We want the biaxial strain in the (001) plane at which Ca2RuO4 (Cmce) has a mean nearest-neighbour distance of 2.046 Å, to within 0.002 Å. The runs below use r2SCAN in VASP. Keep in mind that the calculations are available at -2, -1, 0, +1 and +2 % and at no other settings.

At 0 %, the result is 2.069 Å. At this point the result is too high. It is known that stretching a crystal usually moves its atoms apart. Following that, the next run uses -2 %, and the value there is 2.047 Å. This falls inside the tolerance, so no further runs are needed. In total the search took two runs.